Finding the biaxial strain in the (001) plane at which Mn2ZnPd (P4/mmm) attains a chosen mean nearest-neighbour distance

The aim here is to find at which biaxial strain in the (001) plane the mean nearest-neighbour distance of Mn2ZnPd (P4/mmm) comes to 2.6588 Å, within 0.0020 Å. I answer this with PET-OMat-S calculations in UPET 0.3.1. Calculations can be carried out only at the following settings: -1.2, 0, +1.2 and +2.4 %.

The first run, at 0 %, gave 2.6669 Å. The value obtained so far was too high. Since stretching a crystal usually moves its atoms apart, I chose −1.2 % as the next setting, which gave 2.6575 Å. This meets the target: at −1.2 % the value is 2.6575 Å, reached after two runs. Interpolating between the runs, exactly 2.6588 Å would be reached at about −1.03 %.